### Screening crystals of space group P-43m for a wanted lattice parameter a

Which of these 13 crystals of space group P-43m has a lattice parameter a of 5.5070 Å, to within 0.0400 Å? We work through them one at a time with r2SCAN+D3(BJ)-ATM in the unnamed plane-wave code. Below is the mean atomic mass of each candidate, known before the search starts.

| candidate | mean atomic mass (u) |
|---|---|
| Mg3CdSe4 | 63 |
| In4SbN3 | 78 |
| AlIn3P4 | 62 |
| NbCu3Se4 | 75 |
| Mg3ZnTe4 | 81 |
| Zn3CdS4 | 55 |
| MgCd3Se4 | 85 |
| In4SbAs3 | 101 |
| Hg4TeSe3 | 146 |
| In4SbP3 | 84 |
| Hg4Te3Se | 158 |
| Zn3BeS4 | 42 |
| VCu3S4 | 46 |

Among crystals of space group P-43m, a higher mean atomic mass mostly goes with a larger lattice parameter a, according to earlier results. This tells us where to look first.

We start with Mg3CdSe4, which gives 5.9665 Å.

Too high. The next candidate is Zn3BeS4, with a lower mean atomic mass of 42 u, and it gives 5.2407 Å.

A linear estimate from the last two results points to a mean atomic mass of about 50 u. The closest remaining candidate is VCu3S4, at 46 u. It gives 5.3393 Å.

That is too low, so next we take a crystal with a higher mean atomic mass: AlIn3P4, whose mean atomic mass is 62 u. It gives 5.7732 Å.

A straight line through the last two results puts the target at a mean atomic mass of about 52 u. Of the candidates left, Zn3CdS4 comes nearest (55 u), and it gives 5.4911 Å.

This is within the tolerance, so the search ends with this crystal after five runs.